In search of the right share of Se replaced by S: the Debye temperature of CdSe (zinc blende)

At which share of Se replaced by S does the Debye temperature of CdSe (zinc blende) reach 181.83 K, within 0.90 K? Calculations with PET-MAD-S 1.6 in UPET are used to answer this question. Within this study, a crystal can be computed at 0, 25, 50, 75 and 100 % only.

An initial run is made at 25 %, and it gives 186.60 K.
This is too high, and a single run does not show which way to go, so a second run is made at 50 %. It gives 190.66 K.
The change was in the wrong direction, and the next calculation is placed on the other side, at 0 %. The result is 181.42 K.
With this result inside the tolerance, the search is complete after three runs.